I looked for the strain along [001] under uniaxial stress that brings the transverse strain of NaSr2SiI (P4mm) to -0.05 %, within 0.01 %, using PBEsol in SIESTA and trying one setting after another. Bear in mind that the calculations can be set up at -2, -1, +1 and +2 % and at no other settings.

To begin with I tried +2 %, which gave -0.12 %. The value so far was too low, and since a crystal that is stretched in one direction usually shrinks across it, the next setting had to lie on the side that corrects this. I chose -1 %, which gave 0.05 %. A straight line through the last two runs reaches the target at about +0.8 %, and the nearest setting available is +1 %, which gave -0.06 %. Since this lies within the tolerance, the search was complete after three runs.